## Finding the biaxial strain in the (001) plane that gives CsAgO (I4/mmm) a chosen maximum zone-centre phonon frequency without LO shift

The maximum zone-centre phonon frequency without LO shift of CsAgO (I4/mmm) should come to 496 cm⁻¹, within 1 cm⁻¹. The question is which biaxial strain in the (001) plane achieves this. Runs with PET-MAD-S 1.6 in UPET 0.3.1 are used to find out. Settings are fixed in advance. They are -2, -1, 0, +1 and +2 %, and runs are possible at these only.

The opening run uses 0 %. It yields 491 cm⁻¹.

The value is too low. With only one run, the right direction is unclear. The second run, at +1 %, gives 485 cm⁻¹.

A straight line through the last two runs reaches the target at about −0.8 %. The nearest available setting is −1 %. It gives 496 cm⁻¹.

This lies within the tolerance. The search took three runs.